Task: among 12 crystals that contain manganese, identify one whose formation energy is -2.03 eV/atom to within 0.10 eV/atom. The formation energy is obtained with LDA calculations in SIESTA 5.4.2, one crystal at a time.

The following table lists the mean nearest-neighbour distance for each candidate, taken from earlier calculations.

| candidate | structure | mean nearest-neighbour distance (Å) |
|---|---|---|
| MnFePdPt | Pmm2 | 2.6288 |
| MnNi3 | P-6m2 | 2.3937 |
| Mn2FeSb | F-43m | 2.5339 |
| Mn3GaC | Pm-3m | 2.0233 |
| MnCoPd2 | C2/m | 2.5906 |
| Mn2AlCu | Pmmm | 2.5037 |
| MnZnCdS3 | Imm2 | 2.3659 |
| V2MnCrO7 | C2 | 1.7882 |
| MnZn3Be3Co | P-4m2 | 2.3713 |
| Li4Mn3NiO8 | R-3m | 1.9587 |
| Mn6GaSnC2 | P4/mmm | 2.0422 |
| V2MnNiO7 | C2 | 1.7604 |

In earlier results for crystals that contain manganese, the mean nearest-neighbour distance and formation energy mostly rise together, a larger mean nearest-neighbour distance going with a higher formation energy. This shapes the choice.

1. Starting with V2MnCrO7, the calculated formation energy is -2.51 eV/atom.
2. Too low. We therefore take Li4Mn3NiO8, whose mean nearest-neighbour distance is larger (1.9587 Å), and obtain -2.07 eV/atom.

This is the crystal we were looking for, so the search ends here.